Calculations with MACE-MPA-0 in MACE 0.3.16 were made, one candidate at a time, to find which of 16 crystals of space group Imm2 had a maximum zone-centre phonon frequency without LO shift of 101.6 cm⁻¹ within 20.0 cm⁻¹. For each candidate the bulk modulus was known from earlier calculations, as listed in the following table.

| candidate | bulk modulus (GPa) |
|---|---|
| Al2GaSb2As | 54 |
| LaSmPt2Rh2 | 142 |
| Fe3CoNi3 | 170 |
| Al3Ga2AsP4 | 89 |
| ZrHfTiN3 | 258 |
| Al3SbAsP | 74 |
| Si4GeSnC4 | 149 |
| CoNiPdSi6 | 156 |
| MgZn6O7 | 128 |
| CoCu3 | 145 |
| Hf2Nb3C2N3 | 290 |
| Ga3In2Sb5 | 45 |
| Ta3WN4 | 355 |
| TiTaWC3 | 338 |
| Co3PdRuSi10 | 167 |
| BaSrSb | 26 |

Previous results for crystals of space group Imm2 indicated that the maximum zone-centre phonon frequency without LO shift mostly rose with the bulk modulus, those with a higher bulk modulus having a higher maximum zone-centre phonon frequency without LO shift. The search followed this. CoCu3 came first and gave a maximum zone-centre phonon frequency without LO shift of 243.5 cm⁻¹. Since the value exceeded the target, Al2GaSb2As, with its lower bulk modulus of 54 GPa, was taken next, giving 315.8 cm⁻¹. With Al2GaSb2As, the result moved away from the target despite its bulk modulus. The rule of thumb did not hold here, and the search went on. Being too high, the result pointed to a lower bulk modulus. BaSrSb (26 GPa) was calculated next and gave 108.7 cm⁻¹. This crystal met the target within the tolerance, so the search ended here.